CsHgCl3 (cubic perovskite): adjusting strain along [110] under uniaxial stress to reach a target transverse strain

This search concerns CsHgCl3 (cubic perovskite): which strain along [110] under uniaxial stress gives a transverse strain of -0.5 %, within 0.1 %? Each run is a MACE-MPA-0 calculation in MACE. The settings available for the runs are -1.5, -0.75, +0.75 and +1.5 %, and no others.

First setting: -0.75 %. Result: 0.3 %. The current value is too high. From physics, a crystal that is stretched in one direction usually shrinks across it. That points us to +0.75 %, and the run gives -0.2 %. The linear estimate from the last two runs puts the target near +1.65 %. We run at +1.5 %, the closest setting available, and get -0.5 %. This meets the target of -0.5 % within the tolerance. The search is complete.